The aim is a lattice parameter c of 12.921 Å for In7Au4Sb (Amm2), within 0.009 Å, and the setting to vary is the pressure. Each run is a PBEsol calculation in GPAW 26.7.0. Keep in mind that the only settings I am able to compute are 0, 1, 2, 3 and 4 GPa.

I begin at 0 GPa, which gives 13.073 Å. The value so far is too high. Since pressure usually shortens the lattice parameters, I move to 2 GPa, which gives 12.967 Å.

Drawing a straight line through the last two results, I expect the target near 2.9 GPa. I take the closest available setting, 3 GPa, and get 12.923 Å. This is close enough to the target of 12.921 Å, and the search ends after three runs.